The elastic constant C11 of crystals that contain gallium and the choice of a candidate

The aim is to find, among 11 crystals that contain gallium, one with an elastic constant C11 of 87.9 GPa within 8.0 GPa. Candidates are calculated one at a time with SevenNet-l3i5 in SevenNet 0.13.0.

Values of mean nearest-neighbour distance from prior calculations are available for all candidates:

```
candidate,structure,mean nearest-neighbour distance (Å)
Sr6GaBiO2,P4/mmm,2.80
LaGa2BiO6,P4/mmm,2.11
GaWN2,P6_3/mmc,2.17
Sr4Al3GaGe4,P-6m2,2.81
AlGaIn2Se6,R3,2.61
Al2GaAsN4,P-42m,1.95
YAlGa2O6,R3,1.97
MgZnGa4O8,F-43m,2.00
GaInCu2O5,P6_3/mmc,1.98
ZnGaCu2,P4/mmm,2.63
Al5GaAs5P,P3m1,2.62
```

Within crystals that contain gallium, earlier data show that crystals with a larger mean nearest-neighbour distance mostly have a lower elastic constant C11. This is used to direct the search.

The first candidate is LaGa2BiO6, whose elastic constant C11 comes out as 274.7 GPa. The result exceeds the target, so the search turns to a larger mean nearest-neighbour distance. With AlGaIn2Se6, whose mean nearest-neighbour distance is 2.61 Å, the value is 88.3 GPa. This lies within the tolerance of the target, and the crystal is the one looked for. The search ends after two runs.